The target is an in-plane stress of 0.495 GPa for NaCNO (R3m), with a tolerance of 0.060 GPa. The setting to be varied is the biaxial strain in the (0001) plane. All runs use r2SCAN in VASP. Runs are possible at -1.5, -0.75, +0.75 and +1.5 %, and at no other setting.

A first calculation at -1.5 % yields -0.696 GPa. The current value is too low. We recall that more stretching needs more tensile stress. This points to +0.75 % as the next setting, and the calculation gives 0.350 GPa. The last step went the right way, but not far enough. The next run is at +1.5 %, further on. It gives 0.654 GPa. The target of 0.495 GPa falls between the results of +0.75 % and +1.5 %, which are adjacent settings. Both miss the tolerance. We therefore report +0.75 % as the closest, with 0.350 GPa. A linear estimate gives about +1.11 % for the target.